Target surface energy in films that contain molybdenum

We calculate the surface energy of 12 films that contain molybdenum one after the other with PET-MAD-S 1.6 in UPET, until a value lies within 0.040 J/m² of 2.720 J/m². For each candidate, the mean nearest-neighbour distance is known from earlier calculations:

| candidate | crystal structure | film | mean nearest-neighbour distance (Å) |
|---|---|---|---|
| Ga5Mo2(100) | P4/mbm | 9.1 Å | 2.591 |
| WMo3N2(010) | Imm2 | 8.5 Å | 2.079 |
| TiMo(100) | Cmmm | 7.9 Å | 2.598 |
| Nb2Mo3(100) | C2/m | 6.5 Å | 2.605 |
| TiAlMoC(11-20) | P-3m1 | 4.5 Å | 2.200 |
| WMoSi4(100) | C2/m | 7.8 Å | 2.528 |
| NbAlMo(11-20) | P3m1 | 9.0 Å | 2.622 |
| MoGe2(001) | Pnma | 8.5 Å | 2.573 |
| HfMoP(10-10) | P-62m | 11.9 Å | 2.548 |
| TiMoSi2(100) | Pmn2_1 | 3.9 Å | 2.497 |
| RuMo(11-20) | WC type | 8.2 Å | 2.612 |
| WMo4(010) | Fmmm | 6.7 Å | 2.672 |

Earlier results show a trend for films that contain molybdenum. Those whose mean nearest-neighbour distance is larger mostly have a higher surface energy, and this guides the selection.

For MoGe2(001), the first candidate, the surface energy comes out at 2.524 J/m².

That is too low, so a crystal with a larger mean nearest-neighbour distance comes next: WMo4(010), with a mean nearest-neighbour distance of 2.672 Å. It gives 3.113 J/m².

A linear estimate from the last two results points to a mean nearest-neighbour distance near 2.606 Å. The closest remaining candidate is Nb2Mo3(100), at 2.605 Å, with 2.962 J/m².

That is too high, so a crystal with a smaller mean nearest-neighbour distance comes next: Ga5Mo2(100), with a mean nearest-neighbour distance of 2.591 Å. It gives 1.612 J/m².

Too low. Next is TiMo(100), whose mean nearest-neighbour distance is larger at 2.598 Å. Result: 2.703 J/m².

This is the crystal the search was looking for.